A series of PBEsol calculations in VASP was undertaken to establish the biaxial strain in the (001) plane at which the mean nearest-neighbour distance of Mn2ReSnC (P4/mmm) lies within 0.001 Å of 2.144 Å. Only the settings -0.5, 0, +0.5 and +1 % are open to calculation in the present work.

The initial run was made at 0 % and produced 2.128 Å. The value obtained so far is too low. Since stretching a crystal usually moves its atoms apart, the next run was made at +0.5 %, which gives 2.136 Å. On a straight-line estimate through the last two results, the target lies at about +1.00 %. The next run was therefore made at +1 %, the nearest possible setting, and gave 2.144 Å. The result is within the tolerance, so no further runs are required.